We search 10 films with (010) faces that contain arsenic for an electron affinity of 4.23 eV. The tolerance is 0.05 eV. Candidates are calculated one after the other with PBE0@PBE in GPAW. Before these calculations, all structures had been relaxed with PBE.

The table lists the band gap of each candidate, taken from earlier calculations.

\begin{tabular}{lrrr}
\hline
candidate & crystal structure & film & band gap (eV) \\
\hline
Ga5AsP4(010) & Cm & 7.9 Å & 2.59 \\
BaGa2As2(010) & P2\_1/c & 10.1 Å & 1.70 \\
Al2AsP(010) & Cm & 6.0 Å & 1.65 \\
Al2GaAsP2(010) & Imm2 & 3.9 Å & 3.32 \\
AlGaInAs3(010) & Imm2 & 4.2 Å & 2.73 \\
AlGa4As5(010) & Cm & 4.1 Å & 2.97 \\
AlIn2As2P(010) & Cm & 4.2 Å & 3.16 \\
Ga3SbAsP(010) & Cm & 8.2 Å & 2.32 \\
AlGa2As3(010) & Imm2 & 18.3 Å & 2.27 \\
Al2Ga2InAs5(010) & Cm & 6.2 Å & 1.69 \\
\hline
\end{tabular}

For films with (010) faces that contain arsenic, band gap and electron affinity mostly move in opposite directions in earlier results. A larger band gap therefore suggests a smaller electron affinity.

The first candidate is Al2GaAsP2(010). Its electron affinity comes out at 3.09 eV. Below the target, the search moves to a smaller band gap and takes BaGa2As2(010) (1.70 eV). This gives 2.98 eV. The value for BaGa2As2(010) moved away from the target. Thus band gap is not the only factor. We go on. Since the value is too low, we try Al2AsP(010). Its band gap of 1.65 eV is smaller. The result is 4.59 eV. Since the value is too high, we try Al2Ga2InAs5(010). Its band gap of 1.69 eV is larger. The result is 4.20 eV. This is the crystal sought. In total, four runs were made.